### Y3Sc2InN6 (Cm): finding the biaxial strain in the (001) plane for a given volume per atom

Which biaxial strain in the (001) plane gives Y3Sc2InN6 (Cm) a volume per atom of 13.68 Å³, within 0.04 Å³? Runs with SevenNet-l3i5 in SevenNet settle this. We may carry out runs at -2, -1, 0, +1 and +2 % and at no intermediate or additional settings.

A first calculation at +2 % yields 13.90 Å³. The current result is too high. Given that stretching a crystal usually gives it more volume, 0 % is the sensible next choice, and it yields 13.52 Å³. A straight line through the last two runs reaches the target at about +0.8 %. The nearest available setting is +1 %, which gives 13.71 Å³. That lies within the tolerance, and the search is complete after three runs.